This section searches 10 crystals of space group R3 for a band gap of 3.086 eV ± 0.200 eV. Calculations use RPBE in SIESTA, one candidate at a time. Structure relaxation was carried out with PBE prior to the calculations reported here. Known values of mean atomic mass for all candidates:

| candidate | mean atomic mass (u) |
|---|---|
| Al2GaInO6 | 33.5 |
| Al3GaO6 | 24.7 |
| Mg2GeSnO6 | 33.6 |
| Li7TaO6 | 23.3 |
| LuAl2GaO6 | 39.5 |
| Al7In2Ni6 | 51.4 |
| Co8Si3Ge5 | 57.4 |
| Sc2FeNiO6 | 30.0 |
| ScAl2GaO6 | 26.5 |
| Co3PtSi3Ge | 66.1 |

Earlier results for crystals of space group R3 show that those with a higher mean atomic mass mostly have a smaller band gap. This guides the choice of candidates.

Co8Si3Ge5 is calculated first. Result: 0.000 eV. Since the value is below the target, Al2GaInO6 is chosen for its lower mean atomic mass (33.5 u). Result: 3.023 eV. Search complete: this crystal meets 3.086 eV.